Question: at what pressure does the band gap of ScAlBi2O6 (P4/mmm) reach 2.551 eV, within 0.008 eV? I answered this with PBE0 calculations in VASP 6.6.1. All calculations use structures relaxed previously with PBE. There are no runs outside 0, 2, 4 and 6 GPa, so intermediate settings cannot be checked.

The initial calculation at 0 GPa gives 2.447 eV. Result of the first run is too low, and it was taken at the outermost setting. The search therefore continues on the only side left, with 4 GPa, giving 2.556 eV. That is within the tolerance of the target, so the search stops here after two runs. If exactly 2.551 eV is wanted, interpolating the runs gives roughly 3.82 GPa.